The maximum atomic spin moment across crystals that contain antimony: finding a match

Which of 9 crystals that contain antimony has a maximum atomic spin moment of 1.93 μB, give or take 0.09 μB? To answer this, we calculate the maximum atomic spin moment of one candidate after another, using PBE+U in VASP.

The following table shows the volume per atom for each candidate, as obtained in earlier calculations.

```
candidate            volume per atom (Å³)
V7SbO12 (C2/m)                      10.99
MnFe3Sb8O16 (C222)                  16.84
MgVSb2O6 (R3)                       13.33
CoSb2O6 (P4_2/mnm)                  11.69
Cs4CrSbO5 (Cm)                      29.22
Cr4CdSb3O12 (Im-3)                  11.65
V2Fe2Sb2O9 (P2_1/c)                 13.98
KCo4SbO7 (Cmc2_1)                   12.90
Co4Sb2O9 (P-3c1)                    11.24
```

Since earlier results for crystals that contain antimony show that those with a larger volume per atom mostly have a larger maximum atomic spin moment, we let the volume per atom guide our choice. Our first choice is V2Fe2Sb2O9. Its maximum atomic spin moment is 4.29 μB. The result lies above the target. Following the rule of thumb, we pick a crystal whose volume per atom is smaller, namely Co4Sb2O9 (11.24 Å³), and obtain 2.71 μB. Because the value is above the target, we look for a smaller volume per atom and take V7SbO12 (10.99 Å³). Its result is 1.97 μB. With this result the search is over, because this crystal is the one being sought.